The question here is at which biaxial strain in the (0001) plane the density of NiIBr (R3m) reaches 5.786 g/cm³, within 0.030 g/cm³. I answered it with MACE-MPA-0+D3(BJ) calculations in MACE 0.3.16. Only a fixed set of settings could be run, namely -1.5, 0, +1.5 and +3 %.

I began at +3 %, which gave 5.425 g/cm³. It is known that stretching a crystal usually lowers its density. Because the current value was too low, this pointed to 0 % as the next setting, and the run there gave 5.699 g/cm³.

According to a linear estimate, the target lies at about −1.0 %. The run at −1.5 %, as close to this as the settings allow, gave 5.842 g/cm³. This search found no suitable setting. For the neighbouring settings −1.5 % and 0 %, the results lie on either side of 5.786 g/cm³, each outside the tolerance. I take −1.5 %, at 5.842 g/cm³, as the closest, and linear interpolation suggests about −0.9 %.